Find the shear strain between [010] and [100] at which Ba2ZrTiO6 (Amm2) has an effective electron mass of 0.708 mₑ, within 0.005 mₑ. The runs use LDA in VASP. The search is restricted to 0, +1.12, +2.25 and +3.38 %, since no other settings can be run.

A first run at +3.38 % yields 0.725 mₑ.
Result of the first run: too high, at the end of the range. Hence the search continues on the one remaining side, with +2.25 %, which gives 0.707 mₑ.
This lies within the tolerance, so the search ends after two runs.
Exactly 0.708 mₑ would lie at about +2.31 %, by interpolation between the runs.